Which of 11 crystals that contain niobium has a density of states near the Fermi level of 0.57 states/eV per atom, within 0.03 states/eV per atom? The density of states near the Fermi level is calculated for one candidate at a time with rVV10 in the unnamed plane-wave code.

Earlier calculations provide the volume per atom for every candidate. These values are collected below.

```
candidate  structure  volume per atom (Å³)
NbTeS          P-6m2                  23.6
NbV2CN2           Pm                  10.6
NbMoTeSe3       P3m1                  23.4
NbWTe4            Cm                  27.2
NbWTeSe3        P3m1                  23.4
NbPtSe2S2       C2/m                  22.1
NbSnTeSe3       P3m1                  25.8
Ta2NbCN2          Pm                  12.0
NbPt2S6         C2/m                  20.7
NbTe2            R3m                  28.0
NbMoSe3S        P3m1                  21.4
```

The choice of the next candidate follows a tendency seen in earlier results for crystals that contain niobium, where a larger volume per atom mostly goes with a higher density of states near the Fermi level.

The search begins with NbMoTeSe3. Its density of states near the Fermi level is 0.61 states/eV per atom. Since the result is too high, the next candidate should have a smaller volume per atom. We choose NbMoSe3S, with 21.4 Å³, and obtain 0.48 states/eV per atom. Since the result is too low, the next candidate should have a larger volume per atom. We choose NbPtSe2S2, with 22.1 Å³, and obtain 0.60 states/eV per atom. No further crystals need to be examined, since this one meets the target within the tolerance.